**The volume per atom of B13C2 (R-3m) and the biaxial strain in the (10-10) plane that delivers it**

We set out to find which biaxial strain in the (10-10) plane gives B13C2 (R-3m) a volume per atom of 7.32 Å³, within 0.02 Å³, by calculating with r2SCAN in VASP 6.6.1. The calculations can only be run at a fixed set of settings, however: -1.5, -0.75, 0, +0.75 and +1.5 %.

The opening run is made at -1.5 % and returns 7.24 Å³.
At this point the value is too low. It is well established that stretching a crystal usually gives it more volume, so 0 % is the sensible next step. It gives 7.42 Å³.
A linear estimate from the last two runs points to roughly -0.83 %, so the next run is at -0.75 %, the nearest available, giving 7.33 Å³.
That lies within the tolerance, and no further runs are needed.